For CdSnSeS (single layer), the biaxial strain in its plane is varied until the minimum direct gap is within 0.02 eV of 0.44 eV. The runs use PBEsol in GPAW. The available settings are limited to -1.6, -0.8, 0, +0.8 and +1.6 %.

The initial run is at -1.6 %. It gives 0.40 eV. Starting from an extreme setting gave a value that is too low. That leaves settings on one side only, and the next run, with 0 %, gives 0.61 eV. With the target bracketed by -1.6 % and 0 %, the next setting is -0.8 %. The result is 0.51 eV. None of the available settings reaches 0.44 eV within the tolerance. The target lies between the results of the adjacent settings -1.6 % and -0.8 %, and -1.6 % is the closer of the two at 0.40 eV. Linear interpolation gives an estimate of about -1.31 %.